Calculations with PBEsol, carried out in the unnamed code for one candidate after another, are used to find which of 10 crystals that contain zinc has a band gap of 1.02 eV within 0.06 eV.

Values of the mean nearest-neighbour distance, known from earlier calculations, are available for all candidates and are gathered below.

| candidate | mean nearest-neighbour distance (Å) |
|---|---|
| LaZnAuSb2 (P3m1) | 2.76 |
| ZrTiZn2O6 (R3) | 1.95 |
| Zn2SeO (P-4m2) | 2.17 |
| ZnGaCuS3 (Cm) | 2.27 |
| Zn3Cd2SeS4 (I-4m2) | 2.40 |
| Zn2AsH (P4/mmm) | 2.14 |
| TiZnTe4 (P2/m) | 2.71 |
| Zn4S3O (P6_3mc) | 2.11 |
| MgZn3O4 (Cm) | 1.97 |
| ScZnAu6 (Cmmm) | 2.86 |

Previous results for crystals that contain zinc indicate that a larger mean nearest-neighbour distance mostly comes with a smaller band gap. Candidates are chosen with this in mind.

The first candidate is ZrTiZn2O6, whose band gap comes out at 3.12 eV. Being too high, the value points to a larger mean nearest-neighbour distance. Accordingly, TiZnTe4 (2.71 Å) is calculated next, giving 0.00 eV. The linear estimate from the last two results is a mean nearest-neighbour distance of about 2.46 Å. Closest to this among those left is Zn3Cd2SeS4 at 2.40 Å, giving 1.21 eV. No further candidate remains whose mean nearest-neighbour distance lies between 2.40 Å and 2.71 Å, the range in which the results so far and the rule of the search locate a crystal with 1.02 eV. The best approach to it was made by Zn3Cd2SeS4, at 1.21 eV, and the search is concluded.